Selection of a crystal from crystals that contain copper by its Fermi velocity

For 11 crystals that contain copper, the aim is to find one with a Fermi velocity of 4.2 ×10⁵ m/s (tolerance 0.2 ×10⁵ m/s). The Fermi velocity was obtained one candidate at a time, using PBE in VASP 6.6.1. The following table lists the previously calculated volume per atom of each candidate.

| candidate | structure | volume per atom (Å³) |
|---|---|---|
| CoCu2Ag | Cmmm | 13.3 |
| CuPt | P4/mmm | 13.9 |
| MgCuO2 | R-3m | 9.7 |
| CoCu2Pt | P2/m | 12.9 |
| ZrCu | Cmcm | 17.7 |
| Ni2CuPt | P-6m2 | 12.7 |
| AlNiCu | I-4m2 | 14.4 |
| Ga2Cu | CdI2 type | 15.7 |
| CoNiCuPt | P4mm | 12.5 |
| In2CuSn | P4/mmm | 22.6 |
| CoNiCu | I4mm | 11.3 |

Since earlier results for crystals that contain copper show that a higher Fermi velocity is mostly found together with a larger volume per atom, the candidates were chosen accordingly. The search begins with CoNiCu. Its Fermi velocity comes out as 3.1 ×10⁵ m/s. This is too low, so a crystal with a larger volume per atom is taken next: Ni2CuPt, with a volume per atom of 12.7 Å³. It gives 2.5 ×10⁵ m/s. Contrary to the rule of thumb, Ni2CuPt moved the result away from the target. Volume per atom alone does not decide the outcome, and the search goes on. As the result is below the target, AlNiCu was chosen next for its larger volume per atom (14.4 Å³). This gives 7.0 ×10⁵ m/s. Taking the last two results as a straight line, the target corresponds to a volume per atom of roughly 13.3 Å³. CoCu2Ag (13.3 Å³) is the nearest remaining candidate, and 3.0 ×10⁵ m/s is obtained for it. A linear estimate from the last two results places the target near a volume per atom of 13.6 Å³. The closest remaining candidate is CuPt, at 13.9 Å³, which gives 4.1 ×10⁵ m/s. This crystal is thus the one that was sought, found after five runs.